**Which biaxial strain in the (0001) plane gives ZnSnO3 (R3c) the wanted band gap**

Here is how I found the biaxial strain in the (0001) plane at which ZnSnO3 (R3c) has a band gap of 3.56 eV, to within 0.01 eV. All runs were done with PBE0@PBE in GPAW 26.7.0. The crystal structures themselves had been relaxed beforehand with PBE. I should add that I can only run the calculations at -3.6, -2.4, -1.2 and 0 % and at nothing in between.

I started at 0 % and got 3.46 eV.
Since the starting run sat at the extreme end of the range and its result was already too low, the search could only move the other way. I tried -1.2 % next and got 3.56 eV.
Since this lies within the tolerance, the search was complete after two runs.